### Setting the density of GeSn3O4 (Cm) by adjusting the strain along [001] under uniaxial stress

This search targets a density of 5.977 g/cm³ (within 0.006 g/cm³) for GeSn3O4 (Cm) by varying the strain along [001] under uniaxial stress. All runs use rev-vdW-DF2 in VASP 6.6.1. The settings available to me were -1, 0, +1 and +2 %, and I have no results in between.

At 0 %, the first calculation yields 5.995 g/cm³. At this point my result was too high. It is known that stretching a crystal usually lowers its density, so the next setting I chose was +2 %, and it yielded 5.926 g/cm³. With the target bracketed by 0 % and +2 %, I try +1 %, which lies between the two, and find 5.976 g/cm³. The result agrees with 5.977 g/cm³ within the tolerance, which concluded the search. In total I made three runs. An interpolation between the runs places exactly 5.977 g/cm³ near +0.95 %.